Finding the biaxial strain in the (001) plane at which BaHf2PbO6 (P4/mmm) reaches a target band gap

Calculations with MS2 in VASP are used to find the biaxial strain in the (001) plane at which the band gap of BaHf2PbO6 (P4/mmm) equals 3.70 eV to within 0.01 eV. Prior to the calculations reported here, each structure was relaxed with LDA. Only the settings -3, -2, -1 and 0 % were available for the runs.

The first run, at 0 %, gives 3.73 eV. A value that is too high at an end of the range leaves just one direction to go. So the search moves to −1 %. This run gives 3.70 eV. Since this result is close enough to the target of 3.70 eV, the search ends.